At which strain along [010] under uniaxial stress does the volume per atom of ReMo3S8 (Pmm2) reach 17.199 Å³, within 0.010 Å³? Calculations with PBE+D3(BJ) in VASP answer this. The possible settings are 0, +0.5, +1 and +1.5 %, and no others.

The first run, at 0 %, gives 17.151 Å³. +0.5 % is run next, because the value is too low and stretching a crystal usually gives it more volume. It gives 17.226 Å³. The search ends without a match. The target, 17.199 Å³, lies between the results for the neighbouring settings 0 % and +0.5 %, yet both miss it by more than the tolerance. +0.5 % comes closest, at 17.226 Å³. Linear interpolation puts the target near +0.32 %.